**Setting the density of TiNiSi (Pnma) by biaxial strain in the (001) plane**

Target: a density of 5.937 g/cm³, within 0.020 g/cm³, for TiNiSi (Pnma). Setting varied: biaxial strain in the (001) plane. Method: PET-OMAD-S in UPET. No setting other than -2, -1, 0, +1 and +2 % can be run.

Run one, at 0 %: 5.820 g/cm³. It is known that stretching a crystal usually lowers its density. The value so far is too low, so the search continues with -1 %, which yields 5.895 g/cm³. The linear estimate from the last two runs is about -1.6 %. The closest setting available is -2 %, which gives 5.972 g/cm³. No setting meets the tolerance. The results for -2 % and -1 % bracket the target of 5.937 g/cm³, but neither lies within tolerance. The closest is -2 %, at 5.972 g/cm³. A straight line between the two results reaches 5.937 g/cm³ at about -1.5 %.